Which biaxial strain in the (11-20) plane gives the target density for MgZnTe2 (P3m1)

I wanted to find the biaxial strain in the (11-20) plane at which MgZnTe2 (P3m1) had a density of 4.440 g/cm³, to within 0.009 g/cm³, and ran CHGNet 0.3.0 calculations in the chgnet package to find it. Only the settings 0, +1.5, +3 and +4.5 % were available for runs, so I could not check anything in between.

Starting at 0 %, I got 4.493 g/cm³. With the result too high, I used the fact that stretching a crystal usually lowers its density to pick the side of the next step. +1.5 % gave 4.462 g/cm³. The last two runs, joined by a straight line, pointed to about +2.6 %. The closest setting I could use was +3 %, and it gave 4.417 g/cm³. No setting hit the target. The results for +1.5 % and +3 %, which are neighbours among the available settings, bracketed 4.440 g/cm³, but neither was within the tolerance. The closest was +1.5 % at 4.462 g/cm³, and a straight line between the two results reaches the target at about +2.2 %.